The aim was to find, among 14 crystals of 5 elements, a crystal whose minimum direct gap is 1.317 eV to within 0.100 eV. Each candidate was calculated separately using HSE06 in VASP. These values refer to structures relaxed beforehand with PBEsol. The mean atomic mass is already known for all candidates:

```
candidate	structure	mean atomic mass (u)
Zn2Be2Te2SeS	P3m1	64.4
CaLuScTe2Se2	P2/m	96.2
BaSrTiPbO6	F-43m	57.6
CaZrTiPbO6	P4mm	48.2
Mg5ZnBiAsP2	Amm2	53.3
AlGa2InAs2P2	Pm	61.6
CsCaHfNbO6	F-43m	54.0
CsRbInAgBr6	F-43m	92.0
BaSrTiSnO6	Pmmm	48.8
BaSrHfTiO6	F-43m	54.7
SrZrTiSnO6	F-43m	44.1
BaSr2TiCrO8	R3m	41.6
HfSiGeSnO8	P2	43.8
CaYScTe2Se2	P2/m	83.9
```

Earlier results for crystals of 5 elements show that those with a higher mean atomic mass mostly have a smaller minimum direct gap, and this is used to guide the choice of candidates.

The calculation for HfSiGeSnO8, the first candidate, gives 4.194 eV.

Since the result is above the target, I chose a crystal with a higher mean atomic mass, namely CaYScTe2Se2 (83.9 u), which gave 1.353 eV.

With this result, the crystal sought has been found, after two runs.